The question here: at what pressure does the density of TiNb3O8 (Immm) reach 5.634 g/cm³, within 0.020 g/cm³? We answer it with PET-OMat-S calculations in UPET 0.3.1. Keep in mind that the runs are limited to 0, 4, 8 and 16 GPa.

The first run, at 0 GPa, gives 5.285 g/cm³.

We are too low at the moment. Recall that pressure raises the density. Following that, we try 8 GPa next, which gives 5.468 g/cm³.

From a linear estimate, the target should lie near 15.3 GPa. The closest setting available is 16 GPa, giving 5.635 g/cm³.

That meets the target, so we stop after three runs.